The task is to find the share of Se replaced by S at which SnSe (rock salt) has a volume per atom of 27.837 Å³, within 0.100 Å³. Calculations with PET-OMat-S in UPET 0.3.1 provide the answer. Only the settings 0, 25, 50, 75 and 100 % are available for runs.

Run one uses 25 % and returns 27.088 Å³. The value is below the target. A single run gives no direction, so you try 75 % next and get 25.714 Å³. That step made things worse, so you turn back and try 0 %, which yields 27.772 Å³. With this result the search is complete.